Task: among 11 crystals that contain tellurium, locate one whose band gap lies within 0.08 eV of 1.11 eV. Each candidate gets its own HSE06 calculation in VASP. Before these calculations, another method, PBEsol, relaxes the crystal structures.

The mean atomic mass is already known for every candidate:

```
candidate,structure,mean atomic mass (u)
Zn3CdTe3Se,Pmm2,96.29
Zn4Te2SeS,P-42m,78.47
B2Te5,I4/m,94.23
BaAl2Te4,I422,100.24
Zn4TeS3,P3m1,60.66
ScGe2BiTe4Se,Cm,109.84
ZnHg7Te5Se3,R3m,146.53
Zn3CdTe2SeS,Amm2,84.35
GeTe2O6,P2_1/c,47.09
Pt4Te2Se3S3,Pm,114.05
Sc2Ge2Te3Se2,Cm,86.21
```

Within crystals that contain tellurium, earlier results show that a higher mean atomic mass mostly means a smaller band gap. The search relies on this rule for these crystals only.

We begin the search at ZnHg7Te5Se3, which yields 0.00 eV.

Below target, so a lower mean atomic mass is next: Pt4Te2Se3S3 (114.05 u) gives 0.00 eV.

Since the value is too low, we try B2Te5, which has a lower mean atomic mass (94.23 u). Result: 1.12 eV.

This crystal fits 1.11 eV, so the search closes after three runs.